Goal: a mean nearest-neighbour distance of 3.6761 Å for Ca (fcc), within 0.0100 Å, by varying the pressure. All runs use PBE in Quantum ESPRESSO. Only the settings 0, 1, 2 and 4 GPa are available for runs.

A first run at 2 GPa yields 3.7800 Å. So far the value is too high. Given that pressure usually brings the atoms closer together, 4 GPa is run next and produces 3.6827 Å. This meets the target 3.6761 Å within the tolerance. The search ends here, after two runs.